Calculations with Stillinger-Weber in LAMMPS 22 Jul 2025 are used to find at which biaxial strain in the (0001) plane the strain normal to the plane of ZnTe (P6_3mc) comes to -1.72 %, within 0.20 %. Runs could be performed at -2, -1, +1 and +2 % and at no other settings.

A first calculation at -1 % gives 0.88 %.
Here the value was too high, and a crystal that is stretched in a plane usually gets thinner across it. The next setting chosen on that basis was +2 %, giving -1.76 %.
That result is within the tolerance, and no further runs were needed.